**Search among crystals of space group I-4 for a crystal with a given effective hole mass**

Which of 14 crystals of space group I-4 has an effective hole mass of 2.3 mₑ within 0.1 mₑ? The effective hole mass is calculated with PBE in VASP, one candidate at a time.

Values of band gap for all candidates, taken from earlier calculations, are as follows.

| candidate | band gap (eV) |
|---|---|
| ScZr2TaO8 | 3.648 |
| LiSiBO4 | 6.448 |
| Ga2HgTe4 | 0.649 |
| BaCaWPbO6 | 2.706 |
| ZnGaInTe4 | 0.882 |
| Zr2HfGeO8 | 4.130 |
| ScHf2TaO8 | 3.695 |
| BeCdSn2P4 | 0.730 |
| Ga2CdSe4 | 1.329 |
| ScTi2TaO8 | 2.850 |
| ScZrTiTaO8 | 2.741 |
| Ag2GePbSe4 | 0.518 |
| WSnS4 | 0.789 |
| AlGa4P5 | 1.671 |

For crystals of space group I-4, earlier results indicate that the effective hole mass is mostly larger where the band gap is larger. This guides the choice.

The first candidate, ScHf2TaO8, gives 1.7 mₑ. This is too low, so a crystal with a larger band gap follows: Zr2HfGeO8 (4.130 eV), which gives 2.0 mₑ. A larger band gap should raise the result, so LiSiBO4 (6.448 eV) is calculated next, giving 2.3 mₑ. It is thus the crystal sought, identified after three runs.